This search asks which of 11 crystals of space group Pm has a formation energy of −1.1600 eV/atom, within 0.0800 eV/atom. We calculate the formation energy with PBEsol in VASP, one candidate at a time. The following table lists the mean nearest-neighbour distance for each candidate, taken from earlier calculations.

\begin{tabular}{lr}
\hline
candidate & mean nearest-neighbour distance (Å) \\
\hline
Ti3NbSi4 & 2.4734 \\
ZrTa2NiSi4 & 2.4097 \\
Na8Tl2Br2ClF7 & 2.4468 \\
SiGeSn2O8 & 1.9007 \\
Al2GaIn5As8 & 2.5239 \\
La8Se3N4O3 & 2.4543 \\
Ti3PdSi2Ge2 & 2.5446 \\
Ga2In2As3P & 2.4599 \\
Hf3PtSi4 & 2.5779 \\
ZrHfTi2Si8 & 2.5213 \\
Zr2Hf4C5N & 2.2911 \\
\hline
\end{tabular}

Earlier results for crystals of space group Pm show that those with a larger mean nearest-neighbour distance mostly have a higher formation energy. This guides the choice among the candidates.

1. The first candidate is ZrHfTi2Si8, with a formation energy of −0.6721 eV/atom.
2. To bring the value down, the next candidate is ZrTa2NiSi4, with a smaller mean nearest-neighbour distance of 2.4097 Å. It gives −0.5040 eV/atom.
3. Against the rule of thumb, ZrTa2NiSi4 lands further from the target. The mean nearest-neighbour distance alone does not decide the outcome. Since the value is too high, we move to a smaller mean nearest-neighbour distance and calculate Zr2Hf4C5N (2.2911 Å), which yields −1.1959 eV/atom.

The result falls within the tolerance of the target, so this crystal is the one sought, found after three runs.